Screening crystals of space group P-6m2 for a given density

We look for a density of 4.265 g/cm³, within 0.400 g/cm³, among 11 crystals of space group P-6m2. Each candidate is calculated in turn with PBE in GPAW. The table below gives the known mean atomic mass of each candidate.

| candidate | mean atomic mass (u) |
|---|---|
| Hg3Ge3B2C2 | 86.5 |
| TaNbGaCo3 | 86.7 |
| Ba2Sn2Te3Se3 | 113.2 |
| Ni3Pd | 70.6 |
| TiAl | 37.4 |
| Li6TeC | 22.7 |
| AlGaIn2S6 | 51.9 |
| HfTaC2 | 95.9 |
| LuYIr6BC3 | 122.0 |
| MnZnAl9Mo | 38.3 |
| Ti4PdSi | 54.3 |

Among crystals of space group P-6m2, a higher mean atomic mass has mostly gone with a higher density in earlier results. The search uses this to pick candidates.

For HfTaC2, the first candidate, the result is 13.439 g/cm³. The result is too high. We move to a crystal with a lower mean atomic mass, Li6TeC (22.7 u), which gives 2.405 g/cm³. A straight line through the last two results puts the target at a mean atomic mass of about 35.0 u. Of the crystals left, TiAl comes nearest, at 37.4 u, and gives 3.680 g/cm³. From the last two results, a straight line meets the target at a mean atomic mass of roughly 44.1 u. Among those left, MnZnAl9Mo is nearest with 38.3 u, and its result is 3.951 g/cm³. This crystal is the one that was looked for, so the search stops here.